The runs below search for the strain along [1-100] under uniaxial stress that gives TiS2 (CdI2 type) a volume per atom of 17.11 Å³, allowing 0.03 Å³ either way. They were done with LDA in CP2K. The settings covered by the runs are -2.4, -1.2, 0, +1.2 and +2.4 %. No other settings can be checked with this data.

The search starts at 0 %, where the result is 17.26 Å³.
The current value is too high, and stretching a crystal usually gives it more volume. The search therefore moves to -2.4 %, which gives 17.00 Å³.
Following a straight line through the two most recent runs, the target would be met at roughly -1.4 %. At -1.2 %, the nearest setting, the result is 17.13 Å³.
Since this falls within the tolerance, the search is complete.